# Finding the pressure that gives CdBr2 (P6_3mc) a target density

At which pressure does the density of CdBr2 (P6_3mc) reach 5.55 g/cm³, within 0.10 g/cm³? We answer this with r2SCAN+rVV10 calculations in the unnamed code. The available settings are 0, 1.8, 4.2, 9, 18, 30, 45 and 60 GPa, and no others can be used for a run.

At 60 GPa, the starting point, the result is 9.07 g/cm³.
The current value is too high, and since pressure raises the density, we choose 30 GPa for the next run. It yields 7.78 g/cm³.
We keep going the same way, to 18 GPa, and obtain 7.09 g/cm³.
From the last two runs, a straight line suggests -8.8 GPa. We take the nearest available setting, 0 GPa, and obtain 5.24 g/cm³.
The target is bracketed by 0 GPa and 18 GPa. A run at 4.2 GPa, between the two, gives 5.93 g/cm³.
A linear estimate from the last two runs puts the target near 1.9 GPa. We run at 1.8 GPa, the closest available setting, and get 5.60 g/cm³.
Since this lies within the tolerance, we stop here.